**Locating the pressure at which Zn2Al3InO8 (R-3m) reaches a target volume per atom**

We want to find the pressure at which Zn2Al3InO8 (R-3m) has a volume per atom of 9.617 Å³, give or take 0.030 Å³. The runs use PET-MAD-S 1.6 in UPET 0.3.1. Only the settings 0, 4, 8 and 12 GPa can be computed, and the search is restricted to these values.

Our starting point is 0 GPa, which gives 10.213 Å³.
The result so far is too high, and pressure lowers the volume per atom. On that basis the search continues with 8 GPa, which returns 9.802 Å³.
Following a straight line through the last two runs leads to roughly 11.6 GPa. The closest available setting, 12 GPa, yields 9.624 Å³.
With this result inside the tolerance, the search is complete. It took three runs in total.